**Identification of a crystal with a prescribed density among crystals of four elements**

Which of 13 crystals of four elements has a density of 4.93 g/cm³, to within 0.10 g/cm³, is determined by calculating one candidate after another with PBEsol in VASP.

Known values of the mean atomic mass are collected for every candidate in the table below.

| candidate | structure | mean atomic mass (u) |
|---|---|---|
| TiSn3Se2S6 | Cm | 63 |
| Ca3Ti2SnO9 | Cmmm | 32 |
| KScHf2Se6 | Amm2 | 91 |
| NbAlCoNi | Pmmm | 59 |
| Li3Ni3AgO8 | R-3m | 29 |
| MgCuNF | P3m1 | 30 |
| LiBiTeSe | Pmn2_1 | 106 |
| SrCa2BiN | P4/mmm | 78 |
| SrBiNO2 | I4/mcm | 69 |
| Co2Ni4PdPt | P2/m | 82 |
| ScGaB2N4 | P-42m | 24 |
| RbSn2Sb3O12 | R-3 | 49 |
| Na2ZnSnO4 | C222_1 | 37 |

In earlier results for crystals of four elements, the mean atomic mass and the density mostly increase together. This relation, limited to crystals of four elements, served as a guide in the search. The search is started with Na2ZnSnO4, which gives 4.07 g/cm³. As the value falls short of the target, a candidate with a higher mean atomic mass is chosen, namely RbSn2Sb3O12 (49 u), which yields 4.88 g/cm³. This is within the tolerance of the target, 4.93 g/cm³, and this crystal is therefore identified as the one sought. The search ended after two runs.